# Looking for a target mean nearest-neighbour distance among crystals of space group Pmm2

Here's the question. We have 13 crystals of space group Pmm2. Which one has a mean nearest-neighbour distance of 2.5494 Å, within 0.0300 Å? We calculate the mean nearest-neighbour distance with PBEsol in GPAW 26.7.0, one candidate at a time.

Here's the mean atomic mass of each candidate. That part is known already.

```
candidate,mean atomic mass (u)
KHf2BiO6,70
Si7Ge,34
SiSn,73
WSnO5,55
Ba4ZrTi2SnO12,52
Nb4ZnAl6Ag2Si3,56
GaCu6Si,60
CoNiAsP,56
InNi6SnBiSb,92
B4SbAsP2,38
Sc2AlInN4,36
ScHf2Nb,124
TiZnCdPd,83
```

In crystals of space group Pmm2, earlier results link the two. A higher mean atomic mass mostly means a larger mean nearest-neighbour distance. We let that steer the choice.

Let's begin with Ba4ZrTi2SnO12. We get 2.1248 Å. That's below the target. We go for a higher mean atomic mass: TiZnCdPd, with 83 u. Result: 2.7121 Å. From the last two points, a straight line gives a mean atomic mass of roughly 74 u. SiSn is closest among the rest, at 73 u. We get 2.5510 Å. So the answer is SiSn, with 2.5510 Å. We needed three runs to get there.